We searched among 12 crystals that contain yttrium for one with a minimum optical phonon frequency of 62.0 cm⁻¹, within 2.0 cm⁻¹, calculating the minimum optical phonon frequency with PET-MAD-S 1.6 in UPET 0.3.1 for one candidate at a time.

For each candidate, the bulk modulus obtained in earlier calculations is given in the table below.

| candidate | structure | bulk modulus (GPa) |
|---|---|---|
| Y5GaN6 | Cm | 121.68 |
| Y2ScInN4 | P2/m | 168.45 |
| YCd2Ge2 | P-3m1 | 65.12 |
| Y3CdN | Pm-3m | 91.76 |
| YHf2 | R-3m | 60.81 |
| La3YC | Pm-3m | 35.79 |
| Y4AlN5 | R-3m | 162.68 |
| Y6ScInN8 | P2/m | 155.67 |
| YNbSi2 | Pmn2_1 | 117.58 |
| Y2ScInN4 | R-3m | 168.68 |
| Cs2YAgCl6 | P4/mmm | 22.15 |
| YAlGa2N4 | R3m | 223.38 |

Earlier results for crystals that contain yttrium link a higher bulk modulus to a higher minimum optical phonon frequency in most cases, and this tendency served as a guide in choosing among them. We began with Y3CdN, for which the calculation yields 111.4 cm⁻¹. This is above the target, so we turned to a crystal with a lower bulk modulus, namely Cs2YAgCl6 (22.15 GPa), which gives 28.6 cm⁻¹. Going by a linear estimate through the last two results, the target lies at a bulk modulus near 50.23 GPa. Among the remaining crystals, YHf2 is closest with 60.81 GPa, and it gives 72.7 cm⁻¹. As the value lies above the target, the search continued with La3YC, which has a lower bulk modulus of 35.79 GPa and gives 62.1 cm⁻¹. This candidate is accordingly the crystal in question, which brought the search to an end.